A crystal of specified maximum zone-centre phonon frequency without LO shift from crystals of space group Fm-3m

Which of 10 crystals of space group Fm-3m has a maximum zone-centre phonon frequency without LO shift of 758 cm⁻¹, within 10 cm⁻¹? The maximum zone-centre phonon frequency without LO shift is calculated with r2SCAN in the unnamed code, one candidate at a time. The table lists the volume per atom of each candidate, as obtained in earlier calculations.

```
candidate  volume per atom (Å³)
Sr6ZrO8                  17.404
ScPb2BiO6                14.149
Ca2TaAlO6                11.274
Cs2LiLaF6                18.084
Ba2TaInO6                14.319
Ba2YSbO6                 14.998
Sr2TaAlO6                11.804
Mg2TaAlO6                10.834
Zn6SnO8                  10.643
Ba2TaAlO6                12.674
```

For crystals of space group Fm-3m, earlier results link a larger volume per atom mostly to a lower maximum zone-centre phonon frequency without LO shift. The search uses this to choose candidates.

Sr6ZrO8 comes first and gives 572 cm⁻¹. Too low, hence a smaller volume per atom. Ba2TaInO6, at 14.319 Å³, gives 817 cm⁻¹. A straight line through the last two results puts the target at a volume per atom of about 15.062 Å³. Of those left, Ba2YSbO6 comes nearest (14.998 Å³) and gives 760 cm⁻¹. This crystal meets the target 758 cm⁻¹ within the tolerance and ends the search after three runs.